### Finding the biaxial strain in the (0001) plane that gives Ge2BiSbTe5 (R3m) the wanted density

For Ge2BiSbTe5 (R3m), I'm looking for the biaxial strain in the (0001) plane that gives a density of 6.69 g/cm³ ± 0.01 g/cm³, using rev-vdW-DF2 in VASP 6.6.1. The settings we could run are -1.5, -1, -0.5 and 0 %. Nothing in between was computed.

First run at 0 %: 6.57 g/cm³.

The value so far is too low. Since stretching a crystal usually lowers its density, the next run goes to -0.5 %, which gives 6.61 g/cm³.

A linear estimate gives about -1.50 %. The closest available setting is -1.5 %, with 6.69 g/cm³.

Good enough. The search ends here, after three runs in total.